## On the biaxial strain in the (0001) plane required for a target mean nearest-neighbour distance in Ga3Pt2 (P-3m1)

The aim is to find the biaxial strain in the (0001) plane that brings the mean nearest-neighbour distance of Ga3Pt2 (P-3m1) to 2.5200 Å within 0.0004 Å, using r2SCAN calculations performed in the unnamed code. The available runs are restricted to the settings -0.75, 0, +0.75 and +1.5 %.

The search starts at 0 %, where the result is 2.5244 Å. This is above the target, and a single run does not show in which direction to move. A second run is therefore made at +0.75 %. It gives 2.5220 Å. A straight line through the last two runs reaches the target at about +1.37 %. The nearest available setting is +1.5 %, which gives 2.5198 Å. With this result the target of 2.5200 Å is met within the tolerance, and the search ends.